The goal is a mean nearest-neighbour distance of 2.55 Å for TaWMoP3 (Amm2), within 0.01 Å. We look for the share of P replaced by As that gives it. The runs use PBE in CP2K. Nothing between the listed points is computed. The available settings are 0, 33.3, 66.7, 83.3 and 100 %.

Start with 33.3 %. The value comes out at 2.50 Å.

The result is too low. We need a second point to see the trend. At 83.3 % we get 2.55 Å.

This is close enough to 2.55 Å. We are done, after two runs.